# Search for the strain along [010] under uniaxial stress that gives Ge3SnO8 (Immm) a target density

The strain along [010] under uniaxial stress is to be found at which Ge3SnO8 (Immm) has a density of 6.330 g/cm³, within 0.008 g/cm³. Calculations are done with PBEsol in VASP. No settings other than -0.8, 0, +0.8 and +1.6 % are available for runs.

At 0 %, the first result is 6.346 g/cm³. The value so far is too high. Since stretching a crystal usually lowers its density, +0.8 % was run next. It gave 6.308 g/cm³. The search ends without a match. Between 0 % and +0.8 %, which are adjacent settings, the target of 6.330 g/cm³ is crossed, but neither result is within the tolerance. Closest: 0 %, giving 6.346 g/cm³. By linear interpolation, the target would be reached at about +0.34 %.